At which biaxial strain in the (001) plane does the volume per atom of K2BrCl (P4/mmm) come to 33.691 Å³, within 0.090 Å³? I settle this with PBEsol calculations in Quantum ESPRESSO. My calculations are restricted to the settings -1, 0, +1 and +2 %, so I cannot evaluate any value in between.

At +1 %, the first calculation yields 33.152 Å³.

The result so far is too low. Since stretching a crystal usually gives it more volume, I move to +2 %, which gives 33.728 Å³.

This is close enough to 33.691 Å³, so no further run is needed.

Interpolating the results, exactly 33.691 Å³ corresponds to about +1.94 %.